At which biaxial strain in the plane normal to [001] does the pressure of PbO2 (rutile) reach 3.1 GPa, within 0.1 GPa? This is answered with PBEsol calculations in the unnamed code. The available settings are -3, -2.4, -1.8, -1.2 and -0.6 %. Runs at other values are not possible.

The first run, at -1.8 %, gives 1.8 GPa. Current value: too low. Because stretching a crystal lowers the pressure in it, the search moves toward -3 %. Result: 3.0 GPa. This is within the tolerance, so the search stops here.